Finding the biaxial strain in the (0001) plane that gives Hf3Ta2Se4S6 (P3m1) a target mean nearest-neighbour distance

The question here is at which biaxial strain in the (0001) plane the mean nearest-neighbour distance of Hf3Ta2Se4S6 (P3m1) reaches 2.5617 Å, within 0.0010 Å. We answer it with PBE+D3(BJ) calculations in GPAW. You can choose from -1.2, 0, +1.2 and +2.4 %. Other settings cannot be run.

The first run, at +1.2 %, gives 2.5537 Å. Running +2.4 % next gives 2.5624 Å. This setting was chosen because the value was too low and stretching a crystal usually moves its atoms apart. This is within the tolerance of the target, so the search stops here.